Our question is at what biaxial strain in the (001) plane the basal-plane lattice thermal conductivity at 300 K of SrSe (rock salt) reaches 15.4 W/(m K), allowing a tolerance of 2.0 W/(m K). To answer it, we run calculations with PBEsol in VASP. Only -3, -1.5, +1.5 and +3 % are available as settings for the runs, and any answer must be chosen from among them.

We begin with a first run at +3 %, which gives 7.4 W/(m K). Since the first run sat at the edge of the available settings and its value was too low, all remaining candidates lie on one side. Of these, -1.5 % comes next, and it gives 18.7 W/(m K).

The target now lies between the results at -1.5 % and +3 %, so the next run is at +1.5 %, which lies between them. It gives 10.7 W/(m K). No setting hits the target 15.4 W/(m K) within the tolerance. It lies between the results for -1.5 % and +1.5 %, two neighbouring settings, and -1.5 % is the nearer of them, with 18.7 W/(m K). A straight line between those two results would meet the target at about -0.3 %.